Biaxial strain in the (0001) plane as a control on the mean nearest-neighbour distance of Y2Se2S (P-6m2)

The aim here is to find the biaxial strain in the (0001) plane at which Y2Se2S (P-6m2) attains a mean nearest-neighbour distance of 2.763 Å, to within 0.002 Å. The mean nearest-neighbour distance is computed with PET-OMat-S in UPET 0.3.1. Calculations are available only at the following settings: -1, 0, +1 and +2 %.

The search opens with a run at +1 %, which gives 2.788 Å. The current value is too high, and the physics offers a clear guide here: stretching a crystal usually moves its atoms apart. Following this, the search turns to -1 %, where the value is 2.762 Å.

With the result now inside the tolerance, the search ends. It required two runs in all. Between the calculated points, exactly 2.763 Å corresponds to roughly -0.92 %.